The question here is at which share of Li replaced by Mg the lattice parameter c of Li2Fe2AsP (P4mm) reaches 5.970 Å, within 0.005 Å. We answer it with PET-OMat-S calculations in UPET 0.3.1. The settings we can run are 0, 6.25, 12.5 and 25 %, and those are the only ones available to us.

We begin at 12.5 %, which gives 5.931 Å. The result is too low, and we need a second point to know which way to move. At 25 % we get 5.892 Å.

That made things worse, which tells us to go the other way. At 0 % we get 5.981 Å. With the target between the results at 0 % and 12.5 %, the natural next step is 6.25 %, which gives 5.955 Å. The settings 0 % and 6.25 % are next to each other, and the target of 5.970 Å falls between their results. Neither is close enough. The better of the two is 0 %, giving 5.981 Å. If we join the two results with a straight line, it reaches the target at about 2.6 %.